Here we search 8 films with (11-20) faces for one with an ionisation energy of 5.573 eV, accepting a deviation of 0.050 eV. The calculations, made one candidate at a time, use LDA in CP2K. The crystal structures used here had previously been relaxed with r2SCAN. The following table gives the band gap for every candidate. These values were obtained in earlier calculations.

```
candidate	crystal structure	film	band gap (eV)
Mg3Se2S(11-20)	P3m1	8.3 Å	2.68
Ga3In2SbAs4(11-20)	R3m	6.3 Å	0.34
Sn2Pb3Se4S(11-20)	R3m	8.5 Å	0.87
Cd2SeS(11-20)	P3m1	8.4 Å	1.60
MgHgTe2(11-20)	R3m	4.6 Å	2.05
MnZnS2(11-20)	P3m1	7.7 Å	0.74
CdPbSeS(11-20)	R3m	6.1 Å	1.38
Al3Ga2Sb5(11-20)	R3m	8.7 Å	0.72
```

It helps to know a trend seen in earlier results for films with (11-20) faces: a larger band gap usually comes with a higher ionisation energy. We rely on this trend when picking candidates.

We begin with Mg3Se2S(11-20). Its ionisation energy comes out as 6.356 eV. This is too high, so we next choose a crystal with a smaller band gap: CdPbSeS(11-20), whose band gap is 1.38 eV. It gives 5.205 eV. If we draw a straight line through the last two results, we expect the target near a band gap of 1.80 eV. The closest remaining crystal is Cd2SeS(11-20) (1.60 eV), which yields 6.082 eV. After three runs, the search can be brought to a close. The results so far, read together with the guiding rule, place the band gap of the wanted crystal between 1.38 eV and 1.60 eV. None of the candidates not yet tried lies in this interval. The nearest value obtained was that of CdPbSeS(11-20), at 5.205 eV.